The pressure at which the density of ScGaO3 (R3c) reaches 5.08 g/cm³, within 0.01 g/cm³, is sought by calculations with CHGNet 0.3.0 in the chgnet package. No settings other than 0, 2.5, 5, 7.5 and 10 GPa were considered in the runs.

The search is started at 0 GPa, which gives 4.93 g/cm³. It is known that pressure raises the density. As the current value is too low, 2.5 GPa is run next and gives 5.01 g/cm³.

The target is estimated at about 4.7 GPa by a straight line through the last two points. A run at 5 GPa, the nearest available setting, gives 5.08 g/cm³. With this, the tolerance is satisfied. In total, three runs were made.